Target for this search: a minimum direct gap of 1.131 eV, within 0.200 eV, among 12 crystals with the zinc-blende structure. The candidates are calculated one by one with HSE06@PBE in GPAW 26.7.0. The geometries were not relaxed in these calculations but taken from an earlier relaxation with r2SCAN.

The following table gives the known mean atomic mass of each candidate.

```
candidate  mean atomic mass (u)
GaN                       41.87
BAs                       42.87
GaAs                      72.32
MgS                       28.18
ZnO                       40.69
BN                        12.41
GeC                       42.32
ZnSe                      72.18
CdTe                     120.00
HfGe                     125.56
SnC                       65.36
AlN                       20.49
```

In earlier work on crystals with the zinc-blende structure, crystals with a higher mean atomic mass have mostly shown a smaller minimum direct gap. The next candidate is chosen with this in mind.

1. The first calculation, for MgS, yielded 4.460 eV.
2. The result exceeds the target. The next candidate is therefore GaAs, whose mean atomic mass is higher at 72.32 u. Its result was 1.236 eV.

The result matches the target of 1.131 eV, so this is the crystal that was looked for. The search took two runs.